The question here is which share of Se replaced by Te gives Sb4Se3S3 (P2_1/m) a lattice parameter c of 12.5091 Å, within 0.0400 Å. I calculated it with r2SCAN+D3(BJ) in VASP. I have 0, 16.7, 66.7, 83.3 and 100 % to choose from when setting up runs, and nothing in between.

The first run, at 0 %, gives 11.7475 Å. The next run uses 66.7 % and gives 12.2555 Å. I chose it because the first run, made at the extreme setting, gave a result that was too low, so only settings on one side were left.

The linear estimate from the last two points is about 100 %. I ran the closest available setting, 100 %, and got 12.5063 Å. This lies within the tolerance, which ends the search after three runs.